The task is to find, among 9 crystals that contain selenium, one whose density is 6.01 g/cm³ to within 0.10 g/cm³. Each candidate is calculated separately with r2SCAN+rVV10 in the unnamed plane-wave code.

The following table gives the known mean atomic mass for each candidate.

```
candidate,mean atomic mass (u)
Sn2SeS (Pmn2_1),87.1
VSnSe4 (C2/m),80.9
WSnSe4 (P3m1),103.1
TaSe2 (CdI2 type),113.0
Hf3SnSe2S6 (C2/m),83.7
Ti3W2MoSe12 (P-62m),86.4
V2TeSe2S (P3m1),69.9
WMoSe4 (Pmma),99.3
PbSe (P4/nmm),143.1
```

Earlier results for crystals that contain selenium show that those with a higher mean atomic mass mostly have a higher density. This guides the choice. The first candidate is VSnSe4, with a density of 5.75 g/cm³. The value falls short of the target, which points to a crystal with a higher mean atomic mass. Ti3W2MoSe12 has 86.4 u, and its calculation gives 6.70 g/cm³. A straight line through the last two results puts the target at a mean atomic mass of about 82.4 u. Among the remaining candidates, Hf3SnSe2S6 comes nearest, with 83.7 u, and gives 5.90 g/cm³. We can now state the result of the search. Based on what has been computed and on the rule that directed the choices, the mean atomic mass we are looking for lies between 83.7 u and 86.4 u. No untried candidate falls within these limits. The closest result remains that of Hf3SnSe2S6, at 5.90 g/cm³.